Here we search 11 crystals of two elements for a band gap of 12.13 eV, allowing 0.30 eV. The calculations use G0W0@PBE in VASP and treat one candidate at a time. The crystal structures were not relaxed with the same method. That step had already been done with r2SCAN+D3(BJ). The following table shows the mean atomic mass for all candidates, taken as known.

| candidate | mean atomic mass (u) |
|---|---|
| TiBr4 (C2/c) | 73 |
| Se5S (P1) | 71 |
| SF6 (Im-3m) | 21 |
| SnS2 (Ibam) | 61 |
| ZrSe2 (P4_2/nmc) | 83 |
| HfSe2 (CdI2 type) | 112 |
| Bi2S3 (C2/m) | 103 |
| AlCl3 (R-3) | 33 |
| PbBr4 (P-43m) | 105 |
| MgCl2 (CdI2 type) | 32 |
| LiCl (CsCl type) | 21 |

Earlier results for crystals of two elements show that those with a higher mean atomic mass mostly have a smaller band gap. We use this to guide the choice of candidates. For Se5S, the first crystal we calculate, the band gap is 1.78 eV. This is too low, so we turn to a crystal with a lower mean atomic mass: SF6, whose mean atomic mass is 21 u. It gives 12.04 eV. This is close enough to the target, so we have found the crystal in question.